Locating a target bulk modulus among crystals that contain silicon

Among 9 crystals that contain silicon, the search is for one with a bulk modulus of 177 GPa within 3 GPa, using PET-OMat-S calculations in UPET, one candidate at a time. Earlier calculations give the volume per atom of each candidate, as listed below.

<table>
<tr><th>candidate</th><th>structure</th><th>volume per atom (Å³)</th></tr>
<tr><td>Fe3Si</td><td>Fm-3m</td><td>10.854</td></tr>
<tr><td>TaVSi4</td><td>P6_222</td><td>13.843</td></tr>
<tr><td>MnPtSiGe</td><td>P2_1</td><td>14.151</td></tr>
<tr><td>FeRuSi4</td><td>Pmma</td><td>13.575</td></tr>
<tr><td>TaNbSi2</td><td>P4/mmm</td><td>17.209</td></tr>
<tr><td>Ti8Si7Ge</td><td>Pmmm</td><td>14.901</td></tr>
<tr><td>MoSiN2</td><td>P3m1</td><td>10.560</td></tr>
<tr><td>Ti2Ni2SiGe</td><td>R3m</td><td>14.792</td></tr>
<tr><td>HfTi3Si8</td><td>C222</td><td>14.700</td></tr>
</table>

For crystals that contain silicon, earlier results point to a link: a larger volume per atom usually comes with a lower bulk modulus. The search uses this as a guide.

For MoSiN2, the first candidate, the bulk modulus comes out as 238 GPa.

Since the result is above the target, the next candidate has a larger volume per atom. The choice is TaVSi4 (13.843 Å³), which gives 178 GPa.

With 178 GPa, TaVSi4 meets the target of 177 GPa, after two runs.